# Searching crystals that contain bismuth for a target elastic constant C12

Among 10 crystals that contain bismuth, one with an elastic constant C12 of 36.70 GPa (tolerance 4.00 GPa) is sought. Each candidate is calculated in turn with MACE-MPA-0 in MACE 0.3.16. Earlier calculations give the formation energy of each candidate:

| candidate | formation energy (eV/atom) |
|---|---|
| CsBi2 (cubic Laves) | -0.288 |
| AlBiO3 (cubic perovskite) | -2.157 |
| NaBi2 (cubic Laves) | -0.121 |
| Hf3Bi2S3 (P-62m) | -0.828 |
| ScRuBi2O6 (R3) | -1.784 |
| LiTbBi (half-Heusler) | -0.405 |
| Tl2SnBiAsS6 (P3) | -0.334 |
| Na6BiAs (P4/mmm) | -0.355 |
| AlBiAsP (P3m1) | -0.119 |
| AlBiTeO2 (I4mm) | -1.415 |

Among crystals that contain bismuth, a higher formation energy has mostly gone with a lower elastic constant C12 in earlier results, and the choice follows this.

The first candidate is Na6BiAs, with an elastic constant C12 of 1.68 GPa. The result is too low. AlBiTeO2, with the lower formation energy of -1.415 eV/atom, follows and gives 75.17 GPa. A linear estimate places the target near a formation energy of -0.860 eV/atom. Of the remaining candidates, Hf3Bi2S3 (-0.828 eV/atom) is closest and yields 66.02 GPa. Above the target, so a higher formation energy is needed: LiTbBi, at -0.405 eV/atom, gives 9.91 GPa. Result: none found. The results so far and the search rule place the wanted formation energy between -0.828 eV/atom and -0.405 eV/atom, but no untried candidate lies in that range. Closest: LiTbBi, with 9.91 GPa.